Searching crystals of space group Pmm2 that contain germanium for a wanted density of states near the Fermi level

From 11 crystals of space group Pmm2 that contain germanium, find one with a density of states near the Fermi level of 0.44 states/eV per atom, to within 0.01 states/eV per atom. Candidates are calculated singly with r2SCAN in VASP 6.6.1. The crystal structures were relaxed beforehand with another method, PBE.

The mean atomic mass of each candidate is already known:

\begin{tabular}{lr}
\hline
candidate & mean atomic mass (u) \\
\hline
RbLaAl2Ge2 & 70.60 \\
NaLaAl2Ge2 & 60.19 \\
SiGe2C & 46.34 \\
NiPdSiGe & 66.46 \\
Si5GeC2 & 29.63 \\
BaLaAl2Ge2 & 79.24 \\
CsLaAl2Ge2 & 78.51 \\
ZrTiSiGe & 59.95 \\
TiTaSiGe & 82.38 \\
NiPdGe2 & 77.59 \\
HfTiSiGe & 81.77 \\
\hline
\end{tabular}

Earlier results for crystals of space group Pmm2 that contain germanium show that those with a higher mean atomic mass mostly have a higher density of states near the Fermi level. This guides the choice of the next candidate.

Candidate one, HfTiSiGe, has a density of states near the Fermi level of 0.41 states/eV per atom. Since the value is too low, the search moves to a higher mean atomic mass. The choice is TiTaSiGe (82.38 u), which gives 0.44 states/eV per atom. Match found. The search is complete after two runs.